The question is which biaxial strain in the (001) plane gives NaSr2LaTi4O12 (P-42m) a strain normal to the plane of -1.054 %, with a tolerance of 0.100 %. Runs with PBE in the unnamed plane-wave code settle it. Our calculations admit no settings other than -1.6, -0.8, +0.8 and +1.6 %.

The first run, at +0.8 %, gives -0.548 %.

The value so far is too high. Since a crystal that is stretched in a plane usually gets thinner across it, the next run moves to +1.6 %, which gives -1.060 %.

This meets the target -1.054 % within the tolerance and ends the search after two runs.

Interpolation places the setting for exactly -1.054 % at about +1.591 %.